### Matching a desired formation energy across crystals of three elements

We seek, among 12 crystals of three elements, a crystal whose formation energy equals -1.3564 eV/atom to within 0.0700 eV/atom, calculating the formation energy of each candidate in turn with Quantum ESPRESSO 7.5 using PBEsol. Each candidate's mean atomic mass, known from the outset, is collected in the table that follows.

```
candidate          mean atomic mass (u)
Ta3Nb2P5 (Cm)                        88
Zr4TaC5 (I4/mmm)                     61
Sn2Pb3O7 (I4/mmm)                    81
Mo6PbS8 (R-3)                        69
Pt8SiGe3 (Pmm2)                     151
Ti3Ta3Al2 (R32)                      93
Zr3PtSi4 (Pm)                        73
ZrPb2O4 (I4/mmm)                     81
TaNbO3 (Cm)                          64
Zn4CdTe5 (I-4m2)                    101
Ti3Mo2N5 (Immm)                      41
TiPdGe2 (Pmm2)                       75
```

Earlier results for crystals of three elements show that those with a higher mean atomic mass mostly have a higher formation energy, and this trend guided the choice of candidates. Calculated first, Ta3Nb2P5 has a formation energy of -1.0539 eV/atom. The value lies above the target, which points to a candidate whose mean atomic mass is lower. For TiPdGe2, with 75 u, the result is -0.4495 eV/atom. Contrary to the guiding rule, the result for TiPdGe2 lies further from the target, so factors other than the mean atomic mass also play a part. Because the last value is too high, Zr4TaC5 is chosen next for its lower mean atomic mass of 61 u, yielding -0.8943 eV/atom. The linear estimate points to a mean atomic mass of about 46 u, and among the crystals still available Ti3Mo2N5, at 41 u, lies closest. It gives -1.3306 eV/atom. This value matches the target of -1.3564 eV/atom within the tolerance, so this crystal is the one sought.